Search among 11 crystals of space group I-42d for an effective electron mass of 0.30 mₑ, within 0.01 mₑ. Each effective electron mass is calculated separately, with r2SCAN in GPAW. From earlier calculations, the band gap is known for every candidate. It is listed below.

| candidate | band gap (eV) |
|---|---|
| Zn2SiO4 | 3.4 |
| AlAgTe2 | 1.7 |
| LiGaTe2 | 2.1 |
| NaGaS2 | 3.2 |
| NaInSe2 | 1.9 |
| NaGaSe2 | 2.4 |
| GaAgTe2 | 0.8 |
| NaAlSe2 | 3.3 |
| CdSiAs2 | 1.1 |
| GaAuS2 | 0.3 |
| LiGaSe2 | 2.7 |

Among crystals of space group I-42d, earlier results link the two properties. When the band gap is larger, the effective electron mass is mostly larger. The choice follows this. For GaAgTe2, the first candidate, the calculation gives 0.08 mₑ. The last result is too low. So a crystal with a larger band gap is next: NaGaSe2, with 2.4 eV. It gives 0.24 mₑ. From the last two results, a straight line gives a band gap of about 3.0 eV. The candidate NaGaS2, at 3.2 eV, is nearest. It gives 0.31 mₑ. The result is within the tolerance. The search ends with this crystal.